Here is our question. At which share of Ag replaced by Cu does the lattice parameter a of ZrTiAg (P4/nmm) reach 3.498 Å, within 0.004 Å? We answer it with r2SCAN calculations in the unnamed code. Keep in mind that only a few settings are available. They are 0, 25, 50, 75 and 100 %.

Let us start with 100 %. The result is 3.407 Å. A result that is too low at the outermost setting leaves only one direction open. The subsequent run therefore used 75 %, for which the value was 3.431 Å.

A straight line through the two latest points crosses the target at roughly 5 %. So we go to 0 %, the nearest setting. This gives 3.497 Å. This is within the tolerance. So the search stops here.